# Search among crystals that contain silicon for a target maximum zone-centre phonon frequency without LO shift

Among 9 crystals that contain silicon, the search looks for a maximum zone-centre phonon frequency without LO shift of 805.10 cm⁻¹, allowing 20.00 cm⁻¹. Each candidate is calculated separately with r2SCAN in the unnamed plane-wave code. Known values of the mean nearest-neighbour distance, from previous calculations, for all candidates:

```
candidate           mean nearest-neighbour distance (Å)
SnSiO4 (P2_1/c)                                   1.812
SiO2 (rutile)                                     1.760
Zn4SiGeO8 (I-4)                                   1.771
TaSiC2 (R-3m)                                     2.096
SiGeSn2O8 (Cmmm)                                  1.858
Ta4SiC3 (P6_3/mmc)                                2.262
HfZn2SiO6 (R3)                                    1.859
Li2CdSiSe4 (I-4)                                  2.400
MoSiGe (I4mm)                                     2.615
```

The search is guided by earlier results for crystals that contain silicon, in which a larger mean nearest-neighbour distance mostly came with a lower maximum zone-centre phonon frequency without LO shift. For Ta4SiC3, the first candidate, the maximum zone-centre phonon frequency without LO shift is 667.37 cm⁻¹. Too low. A crystal with a smaller mean nearest-neighbour distance is chosen, TaSiC2 (2.096 Å), and gives 751.41 cm⁻¹. The value is too low. The candidate SiGeSn2O8 has a smaller mean nearest-neighbour distance, 1.858 Å, and its result is 833.91 cm⁻¹. The last two results define a straight line that reaches the target at a mean nearest-neighbour distance of about 1.941 Å. The next candidate, HfZn2SiO6 (1.859 Å), gives 808.76 cm⁻¹. With this result inside the tolerance, the crystal is identified and the search is complete after four runs.